The question was at which pressure the mean nearest-neighbour distance of Al2O3 (R-3c) would reach 1.8617 Å, within 0.0008 Å, and we answered it with PBE+D3 calculations in CP2K 2026.2. Only the settings 0, 1.5, 3 and 6 GPa are admissible for the calculations.

At 0 GPa, the starting point, the calculation gave 1.8661 Å. Since pressure usually brings the atoms closer together, and our value was too high, we went to 3 GPa next. It came out at 1.8582 Å.

We drew a straight line through the last two points, which hit the target near 1.7 GPa. We ran at 1.5 GPa, the closest setting we had, and got 1.8621 Å. So we had hit the target within the tolerance and stopped.

To keep track, we put all of those runs into one table, in the order we ran them.

```
pressure (GPa)  mean nearest-neighbour distance (Å)
0                                            1.8661
3                                            1.8582
1.5                                          1.8621
```